Finding a crystal with a chosen Debye temperature among crystals that contain hafnium

The question is which of 9 crystals that contain hafnium has a Debye temperature of 658.13 K, within 10.00 K. The Debye temperature is calculated for one candidate at a time with PBEsol in the unnamed plane-wave code. The candidates and their known mean atomic masses are listed below.

```
candidate	structure	mean atomic mass (u)
HfCuN2	I4_1/amd	67.51
HfTaC2	P4/mmm	95.87
ZrHfNb2N4	P-6m2	63.94
HfTaCu2	P-6m2	121.63
Hf2TiSiO8	I-4m2	46.74
HfTiC2	P4/nmm	62.59
ZrHf2AlN	Cmc2_1	97.84
Hf2Sb2O7	Fd-3m	64.77
HfTi3CN3	Pm-3m	47.02
```

Earlier results for crystals that contain hafnium show a trend. Those with a higher mean atomic mass mostly have a lower Debye temperature. This guides the choice of candidate. The calculation for ZrHfNb2N4 comes first. Its Debye temperature is 626.31 K. This is below the target. The next candidate should have a lower mean atomic mass. The choice is HfTiC2 (62.59 u), which gives 654.29 K. This is the crystal sought. The search stops after two runs.